The question was which of 11 crystals that contain tin had a maximum zone-centre phonon frequency without LO shift of 800.51 cm⁻¹, within 20.00 cm⁻¹. We calculated the maximum zone-centre phonon frequency without LO shift one candidate at a time, with MACE-MPA-0+D3(BJ) in MACE.

We started from earlier results. The table gives the bulk modulus for each candidate.

| candidate | structure | bulk modulus (GPa) |
|---|---|---|
| HfSi2SnO8 | P2 | 192.1 |
| TiSn3Se8 | P-3m1 | 24.1 |
| ZnSnAsP | I2_12_12_1 | 74.2 |
| PtSnS4 | P3m1 | 54.2 |
| Sr6SnPbO2 | P4/mmm | 48.7 |
| Cs2Sn2I3Br3 | Pmmm | 19.6 |
| ZnSn3O4 | Amm2 | 39.2 |
| Sn3Se5S | Cm | 28.0 |
| HfGe2SnO8 | Cmm2 | 194.8 |
| PtSnSe2S2 | P2/m | 54.1 |
| Sn5Se2S8 | P3m1 | 38.0 |

The choice followed earlier results for crystals that contain tin. In these, the maximum zone-centre phonon frequency without LO shift was mostly higher where the bulk modulus was higher. A first calculation on ZnSn3O4 gave a maximum zone-centre phonon frequency without LO shift of 494.55 cm⁻¹. The result was below the target. We chose ZnSnAsP, whose bulk modulus was higher at 74.2 GPa. It gave 323.62 cm⁻¹. Against the rule of thumb, ZnSnAsP took us further from the target. Clearly bulk modulus was not the only factor. The search continued. To bring the value up, I picked HfGe2SnO8, with a higher bulk modulus (194.8 GPa), and got 796.14 cm⁻¹. With 796.14 cm⁻¹, HfGe2SnO8 was close enough to 800.51 cm⁻¹. The search used three runs.